## A chosen minimum direct gap sought among crystals of space group P6_222 that contain oxygen

Calculations with PBEsol in VASP, one candidate at a time, look for a minimum direct gap of 5.90 eV within 0.10 eV among 10 crystals of space group P6_222 that contain oxygen. Each candidate's mean nearest-neighbour distance is already known from earlier calculations:

| candidate | mean nearest-neighbour distance (Å) |
|---|---|
| CaSO4 | 1.632 |
| TiO2 | 1.808 |
| CO2 | 1.389 |
| YPO4 | 1.667 |
| SiO2 | 1.617 |
| CaTeO4 | 1.919 |
| LaPO4 | 1.698 |
| CaSeO4 | 1.781 |
| SnO2 | 1.934 |
| LuPO4 | 1.659 |

For crystals of space group P6_222 that contain oxygen, earlier results link a larger mean nearest-neighbour distance mostly to a smaller minimum direct gap. The choice of candidates follows this. For YPO4, the first candidate, minimum direct gap is 5.54 eV. Since the result falls short, the next pick has a smaller mean nearest-neighbour distance: CaSO4 at 1.632 Å, yielding 5.84 eV. Close enough to 5.90 eV, so this is the crystal sought.